Using PBE in Quantum ESPRESSO 7.5, I look for the strain along [111] under uniaxial stress at which HfW2 (cubic Laves) reaches a transverse strain of 0.304 %, within 0.030 %. Available settings: -1, -0.5, +0.5 and +1 %. Calculations at other settings are not possible.

At +0.5 %, the result is -0.147 %. My current result is too low, and a crystal that is stretched in one direction usually shrinks across it. I therefore chose -1 % and obtained 0.304 %. That is within the tolerance, so the search ends here.